### Tuning the density of LaScAl2O6 (Imm2) through the pressure

Aim: find the pressure at which LaScAl2O6 (Imm2) has a density of 5.51 g/cm³, within 0.01 g/cm³, using PBEsol in VASP. Settings are limited to 0, 1.5, 3 and 4.5 GPa.

The search starts at 0 GPa, which gives 5.43 g/cm³. Because pressure raises the density, a value that is too low points to 3 GPa as the next setting. It gives 5.51 g/cm³. The target, 5.51 g/cm³, is reached within tolerance, so the search ends here after two runs.